**Finding a target ionisation energy among films with (100) faces**

Among 11 films with (100) faces, I searched for an ionisation energy of 5.8 eV within 0.1 eV, running PBEsol in GPAW 26.7.0 for one candidate at a time.

For reference, here is the band gap of every candidate, taken from earlier calculations:

```
candidate,crystal structure,film,band gap (eV)
Si3C(100),Pmn2_1,10.0 Å,0.45
PbBrF(100),P4/nmm,10.4 Å,2.75
In2O3(100),Pbcn,8.0 Å,1.18
CsHF2(100),–,"9 Å, F at the surface",6.36
NbPO5(100),P4/nmm,12.9 Å,2.42
Al4GaAs5(100),I-4,18.0 Å,0.64
Ca4SbPO(100),I4mm,4.5 Å,0.98
GaIn2Sb3(100),Imm2,4.5 Å,1.01
Si3Ge2C(100),I-4m2,"3.7 Å, H-capped",0.96
Si2GeC(100),Pmn2_1,8.5 Å,0.32
PbBr2(100),rutile,14.1 Å,2.67
```

In films with (100) faces, the band gap and ionisation energy have mostly moved together in earlier results: a larger band gap, a higher ionisation energy. That is used to pick the next candidate.

I started with Ca4SbPO(100). Result: 2.6 eV.

The result is too low. CsHF2(100), whose band gap is 6.36 eV and so larger, gives 7.5 eV.

The result is too high. PbBr2(100), whose band gap is 2.67 eV and so smaller, gives 6.5 eV.

Above target, so the next candidate has a smaller band gap: In2O3(100) at 1.18 eV. It gives 5.9 eV.

That is close enough to 5.8 eV to be within the tolerance, so this crystal is the one sought.